**Searching point defects in crystals that contain silicon for one with the wanted substitution energy**

I went looking among 10 point defects in crystals that contain silicon for one with a substitution energy of 1.24 eV (tolerance 0.10 eV), running VASP 6.6.1 with PBE on one candidate after another. Earlier calculations give the change in volume per atom for each candidate, as follows:

<table>
<tr><th>candidate</th><th>crystal structure</th><th>defect</th><th>change in volume (%)</th></tr>
<tr><td>SiGeSnN4</td><td>Imma</td><td>Ga-doped, cell of 28 atoms</td><td>0.5</td></tr>
<tr><td>TaSiC2</td><td>P-4m2</td><td>N-doped, cell of 32 atoms</td><td>−0.9</td></tr>
<tr><td>Pt4SiGe</td><td>Cmmm</td><td>Sb-doped, cell of 24 atoms</td><td>2.4</td></tr>
<tr><td>NiMoSi</td><td>half-Heusler</td><td>Fe-doped, cell of 24 atoms</td><td>−1.0</td></tr>
<tr><td>Si2GeSn3N8</td><td>Pm</td><td>Nb-doped, cell of 28 atoms</td><td>0.3</td></tr>
<tr><td>Si3Sn2C5</td><td>P3m1</td><td>N-doped, cell of 30 atoms</td><td>−0.2</td></tr>
<tr><td>Si2GeSn</td><td>P3m1</td><td>Sb-doped, cell of 32 atoms</td><td>0.3</td></tr>
<tr><td>NiSi2</td><td>fluorite</td><td>Co-doped, cell of 24 atoms</td><td>−1.1</td></tr>
<tr><td>TiSi2</td><td>Fddd</td><td>W-doped, cell of 36 atoms</td><td>−0.5</td></tr>
<tr><td>SiO2</td><td>P6_322</td><td>Bi-doped, cell of 36 atoms</td><td>4.0</td></tr>
</table>

I chose with one rule in mind: for point defects in crystals that contain silicon, earlier results show the change in volume per atom and the substitution energy mostly rise together, so a larger change in volume per atom points to a higher substitution energy.

For Nb-doped Si2GeSn3N8, my first calculation, I got −1.86 eV. That was too low. I tried Sb-doped Pt4SiGe next, with a change in volume per atom of 2.4 %, which is larger, and found 0.90 eV. Too low. Next I took Bi-doped SiO2, whose change in volume per atom is larger (4.0 %), and got 7.11 eV. After three runs, I have to stop the search without a match. Going by the results so far and the rule I used to pick candidates, the crystal we want should have a change in volume per atom between 2.4 % and 4.0 %, but none of the candidates I haven't tried yet falls in that range. The closest I got was Sb-doped Pt4SiGe's, at 0.90 eV.